## Adjusting the biaxial strain in the (100) plane to set the minimum direct gap of PbTiO3 (P4mm)

The question here is which biaxial strain in the (100) plane brings the minimum direct gap of PbTiO3 (P4mm) to 2.29 eV within 0.01 eV, and we address it with PBE in PySCF. The crystal structures used here had been relaxed beforehand with a different method, PBEsol. Runs were possible at 0, +1.2, +2.4 and +3.6 % and at no other settings, which limits the question to these points.

We begin at 0 %, which yields 2.12 eV.

With the first run at a limit of the range and its value too low, the search could move in one direction only. It turned next to +1.2 %, and the result was 2.21 eV.

From the last two runs, a linear estimate puts the target at roughly +2.3 %. At +2.4 %, the closest setting available, the result is 2.29 eV.

That is close enough to the target of 2.29 eV, and the search is complete after three runs.

All of these runs are collected in the following table in the order in which they were carried out.

```
strain (%)  minimum direct gap (eV)
0                              2.12
1.2                            2.21
2.4                            2.29
```